At what biaxial strain in the (100) plane does the maximum zone-centre phonon frequency without LO shift of SnSiO4 (Cmmm) equal 813 cm⁻¹ to within 7 cm⁻¹? This is determined by MACE-MPA-0 calculations in MACE 0.3.16. Only the settings -4.5, -3, -1.5 and 0 % can be computed.

A first calculation at -4.5 % returns 947 cm⁻¹.
With -3 %, the next run gives 898 cm⁻¹. This setting was chosen because the first run, made at the outermost available setting, gave a value above the target, which leaves settings on one side only.
A straight line through the two most recent runs puts the target at roughly -0.4 %. The next run uses 0 %, the closest possible setting, and yields 816 cm⁻¹.
With this result the target of 813 cm⁻¹ is reached within the tolerance, and the search stops.

The runs are summarized in the following table, in chronological order.

| strain (%) | max. phonon at Γ, no LO shift (cm⁻¹) |
|---|---|
| -4.5 | 947 |
| -3 | 898 |
| 0 | 816 |